**Films with (001) faces: matching a target ionisation energy**

Which of 9 films with (001) faces has an ionisation energy of 4.45 eV, within 0.10 eV? Each candidate is calculated in turn. The calculations use r2SCAN in VASP.

For each candidate, the band gap is known from previous calculations. The table collects these values.

| candidate | crystal structure | film | band gap (eV) |
|---|---|---|---|
| AuTeI(001) | P2_1/c | 10.7 Å | 1.26 |
| Zn2CuAs2O8(001) | P-1 | 18.8 Å | 1.53 |
| SiGe(001) | C2/c | 9.6 Å, H-capped | 0.67 |
| PbTe(001) | rock salt | 9.7 Å | 1.12 |
| HfMoN2O2(001) | C2/m | 13.0 Å | 1.46 |
| Al4GeO8(001) | C2/m | 15.1 Å | 2.78 |
| ScAlN2(001) | – | 8 Å, Sc at the surface | 0.74 |
| CaSe(001) | rock salt | 14.7 Å | 2.64 |
| NaCl(001) | rock salt | 8.4 Å | 5.94 |

The candidates are films with (001) faces. For such films with (001) faces, earlier results link a larger band gap with a higher ionisation energy in most cases. The choice relies on this link.

The search starts with CaSe(001). The result is 5.00 eV. The result is too high. Next comes Zn2CuAs2O8(001), with a smaller band gap of 1.53 eV. Its value is 7.68 eV. With Zn2CuAs2O8(001), the result drifted away from the target. So the band gap is only a rough guide. The search goes on. Since the value lies above the target, we turn to a crystal with a smaller band gap, namely SiGe(001) with 0.67 eV, and obtain 4.48 eV. The match is found. The search ends here, after three runs.